This study seeks the share of In replaced by Ga that brings the density of InP (zinc blende) to 3.999 g/cm³, within 0.030 g/cm³, by means of PBE calculations with the unnamed plane-wave code. In the present work, only the settings 0, 25, 50, 75 and 100 % were accessible to calculation.

A first calculation is made at 50 %, giving 4.345 g/cm³.

The first value is above the target, and a single point cannot show the trend. A run at 100 % therefore follows, giving 4.007 g/cm³.

The result agrees with the target of 3.999 g/cm³ within the tolerance, which concludes the search.